Among 9 crystals that contain arsenic, one with an effective hole mass of 0.29 mₑ, within 0.01 mₑ, is wanted. Calculations with r2SCAN in VASP treat one candidate at a time. A separate relaxation with PBE supplied the crystal structures.

Previous calculations supply the minimum direct gap for all candidates. They are listed below.

\begin{tabular}{lr}
\hline
candidate & minimum direct gap (eV) \\
\hline
Al2Ga2InAs5 (Cm) & 0.999 \\
GaAl3As4 (P-43m) & 1.549 \\
Al2SbAs (P3m1) & 0.688 \\
Al3Sb2As (P3m1) & 0.736 \\
AlGaSbAs (R3m) & 0.673 \\
Al4As3P (R3m) & 2.458 \\
Al5AsP4 (R3m) & 2.695 \\
Al5As4P (R3m) & 2.431 \\
AlIn5As4P2 (Pm) & 0.432 \\
\hline
\end{tabular}

For crystals that contain arsenic, previous results link the two properties. A larger minimum direct gap usually comes with a larger effective hole mass. This guides the choice.

The search starts with Al5AsP4. The result is 0.39 mₑ. The value lies above the target. A smaller minimum direct gap is called for, and GaAl3As4, at 1.549 eV, gives 0.22 mₑ. This is too low, so a crystal with a larger minimum direct gap comes next. It is Al5As4P, with a minimum direct gap of 2.431 eV, and it gives 0.29 mₑ. With 0.29 mₑ, Al5As4P lies within the tolerance. The search ends after three runs.